This search goes through 11 crystals of space group P2_1/m that contain oxygen to find a mean nearest-neighbour distance of 1.9608 Å, within 0.0200 Å. We calculate the mean nearest-neighbour distance with PBEsol in VASP for one crystal at a time. The table below lists the mean atomic mass of each candidate, which is already known:

```
candidate  mean atomic mass (u)
SrTiO3                     36.7
LaScO3                     46.4
LaYO3                      55.2
BaTiO3                     46.6
ZrGeO4                     38.0
Y2Si2O7                    31.5
BaSeO3                     52.9
In2O3                      55.5
GeSO3                      30.5
CsClO3                     43.3
CsAsH2O4                   34.2
```

The choice follows a trend from earlier results for crystals of space group P2_1/m that contain oxygen: those with a higher mean atomic mass mostly have a larger mean nearest-neighbour distance. Starting with In2O3, we find a mean nearest-neighbour distance of 2.1649 Å. Since the value is too high, we choose BaTiO3, with a lower mean atomic mass of 46.6 u. The calculation gives 1.9717 Å. The crystal thus fulfils the condition, and the search ends after two runs.